## Finding the pressure that gives AlSb (zinc blende) its desired phonon-limited electron mobility at 300 K

Calculations with PBEsol, performed in Quantum ESPRESSO, are used to locate the pressure at which AlSb (zinc blende) has a phonon-limited electron mobility at 300 K of 371.05 cm²/(V s), within 4.00 cm²/(V s). For the mobility, the bands were fitted to HSE06 in VASP, and the electron–phonon couplings come from a GGA in Quantum ESPRESSO. Calculations are available only at the following settings: 0, 2, 4 and 8 GPa.

A first calculation at 0 GPa yields 344.89 cm²/(V s). With the extreme setting of the first run giving too low a result, every remaining candidate lay on a single side of it. Of these, 2 GPa was tried next, and the calculation returned 353.65 cm²/(V s).

That moved in the right direction, though not sufficiently. Continuing to 4 GPa yields 370.66 cm²/(V s). This meets the target within the tolerance, and three runs were needed in all.